Finding the biaxial strain in the (110) plane that gives ZnGeP2 (I-42d) a chosen volume per atom

This search concerns ZnGeP2 (I-42d). We want its volume per atom to come to 19.61 Å³, within 0.03 Å³, by choosing the biaxial strain in the (110) plane. Each setting is calculated with r2SCAN in the unnamed code. Settings in between cannot be run. The allowed settings are -1, -0.5, 0, +0.5 and +1 %.

We start at −0.5 %. The result is 19.75 Å³.

The result so far is too high. We know that stretching a crystal usually gives it more volume. So the next run uses −1 %. It gives 19.61 Å³.

The tolerance is met. The search took two runs in total.